Shear modulus across a set of crystals that contain nickel

This section looks for a shear modulus of 79.0 GPa, to within 3.0 GPa, among 13 crystals that contain nickel. The shear modulus of each candidate is computed separately with MACE-MPA-0 in MACE.

For each candidate, the volume per atom from earlier calculations is given in the table.

```
candidate	volume per atom (Å³)
NiPtRuSi6 (Imm2)	14.982
Nb3Co5Ni3 (Cm)	12.615
Al9Ni (P-6m2)	15.691
Co2NiRuSi8 (P4/mmm)	13.567
Ni2PdPt (P4mm)	13.371
NiCu2Ru (I4/mmm)	12.320
MnCoNi6 (Pmm2)	11.168
MnFeNi5Pt (Imma)	11.998
InNiCu (I4mm)	14.481
LaCo4Ni (Cmmm)	14.581
Y2Ni3AsCl (R3m)	17.964
Fe2Co2NiPt (Amm2)	12.225
NiPdRuSi6 (P3m1)	15.040
```

Earlier results for crystals that contain nickel show that those with a larger volume per atom mostly have a lower shear modulus. This trend guides the choice of candidates.

1. The search begins with InNiCu. Its shear modulus is 28.2 GPa.
2. This is too low, so a crystal with a smaller volume per atom is next: MnCoNi6, with a volume per atom of 11.168 Å³. It gives 82.8 GPa.
3. Joining the last two results by a straight line gives about 11.399 Å³ as the volume per atom for the target. MnFeNi5Pt, with 11.998 Å³, is nearest among those left and gives 100.1 GPa.
4. Against the rule of thumb, the value for MnFeNi5Pt departs from the target. The volume per atom is therefore only a partial guide, and the search continues. Being above the target, this calls for a larger volume per atom. Co2NiRuSi8, at 13.567 Å³, gives 45.4 GPa.
5. A linear estimate from the last two results places the target near a volume per atom of 12.603 Å³. The closest remaining candidate is Nb3Co5Ni3, at 12.615 Å³, with 98.0 GPa.
6. From a straight line through the two latest results, the target corresponds to a volume per atom of roughly 12.959 Å³. Among the remaining crystals, Ni2PdPt (13.371 Å³) is closest. Its result is 78.3 GPa.

This result lies within the tolerance, so this crystal is the one looked for.